**Setting the mean nearest-neighbour distance of Mg6SbPN2 (P4/mmm): a search over strain along [110] under uniaxial stress**

At which strain along [110] under uniaxial stress does the mean nearest-neighbour distance of Mg6SbPN2 (P4/mmm) reach 2.2760 Å, within 0.0010 Å? This is answered with PBEsol calculations in VASP. The available settings are limited to -3.6, -2.4, -1.2 and 0 %.

The search begins at 0 %, with a result of 2.2820 Å. The value is too high. Since stretching a crystal usually moves its atoms apart, the next setting is −1.2 %, which gives 2.2757 Å.

The target is 2.2760 Å, and this result is within tolerance. The search ends after two runs. Interpolating between the runs gives about −1.14 % for exactly 2.2760 Å.